The strain along [001] under uniaxial stress at which SiGe2 (Pmn2_1) reaches the target volume per atom

For SiGe2 (Pmn2_1), the volume per atom is to be brought to 21.419 Å³, within 0.020 Å³, by varying the strain along [001] under uniaxial stress. Calculations with Tersoff in LAMMPS supply the values. Runs can be performed at -4.5, -3, -1.5 and 0 % and at no other settings.

The search begins at 0 %, which gives 21.711 Å³.

The current result is too high, and stretching a crystal usually gives it more volume. This points to -1.5 % as the next setting. The run there gives 21.567 Å³.

A linear estimate from the last two results puts the target near -3.0 %. The closest setting available, -3 %, gives 21.428 Å³.

With the target at 21.419 Å³, the result falls within the tolerance. The search therefore stops.